This memo covers a search through 14 films with (11-20) faces for an ionisation energy of 4.274 eV, with a tolerance of 0.070 eV. I run PBEsol calculations in SIESTA on one candidate at a time. The geometries come from an earlier relaxation with PBE.

The table below lists the band gap of each candidate from earlier calculations.

<table>
<tr><th>candidate</th><th>crystal structure</th><th>film</th><th>band gap (eV)</th></tr>
<tr><td>ZnAlInO4(11-20)</td><td>R3m</td><td>4.9 Å</td><td>1.2</td></tr>
<tr><td>KSbO3(11-20)</td><td>R-3</td><td>11.0 Å</td><td>2.2</td></tr>
<tr><td>Si6GeC(11-20)</td><td>P3m1</td><td>7.4 Å</td><td>0.5</td></tr>
<tr><td>Si2GeSn(11-20)</td><td>R3m</td><td>8.2 Å, H-capped</td><td>1.1</td></tr>
<tr><td>Rb2LiFeF6(11-20)</td><td>P-3m1</td><td>6.1 Å</td><td>1.6</td></tr>
<tr><td>Al5P3N2(11-20)</td><td>R3m</td><td>5.4 Å</td><td>0.6</td></tr>
<tr><td>GaAlAs2(11-20)</td><td>P3m1</td><td>6.1 Å</td><td>0.9</td></tr>
<tr><td>Ge3C(11-20)</td><td>P6_3mc</td><td>9.1 Å</td><td>0.2</td></tr>
<tr><td>Ga2In3AsP4(11-20)</td><td>R3m</td><td>4.1 Å</td><td>1.8</td></tr>
<tr><td>MgZrO3(11-20)</td><td>R3c</td><td>5.3 Å</td><td>4.3</td></tr>
<tr><td>Zn4CdSeS4(11-20)</td><td>R3m</td><td>3.9 Å</td><td>2.9</td></tr>
<tr><td>LiBC(11-20)</td><td>P6_3/mmc</td><td>8.2 Å</td><td>1.2</td></tr>
<tr><td>SrMg2N2(11-20)</td><td>P-3m1</td><td>3.6 Å</td><td>0.7</td></tr>
<tr><td>SrCd2Sb2(11-20)</td><td>P-3m1</td><td>4.8 Å</td><td>1.4</td></tr>
</table>

My choice follows a trend from earlier results for films with (11-20) faces: a larger band gap mostly means a higher ionisation energy.

The first candidate is GaAlAs2(11-20), with an ionisation energy of 5.361 eV.

Above the target, so next comes Ge3C(11-20), whose band gap is smaller at 0.2 eV. It gives 4.308 eV.

That matches the target of 4.274 eV, and the search ends after two runs.